This search looks for the strain along [1-100] under uniaxial stress at which the density of MoS2 (R3m) hits 5.291 g/cm³ to within 0.005 g/cm³, using LDA+SOC as implemented in the unnamed code. Calculations can be done at -2, -1, 0, +1 and +2 %, and at no other setting.

We start at +1 % and get 5.217 g/cm³. The current result is too low. It helps to recall that stretching a crystal usually lowers its density. Following that, we moved to 0 %, with a result of 5.242 g/cm³. Fitting a straight line to the last two runs gives an estimate of about -2.0 %. We take -2 %, as close as we can get, and obtain 5.294 g/cm³. This is close enough to the target of 5.291 g/cm³, and the search stops after three runs.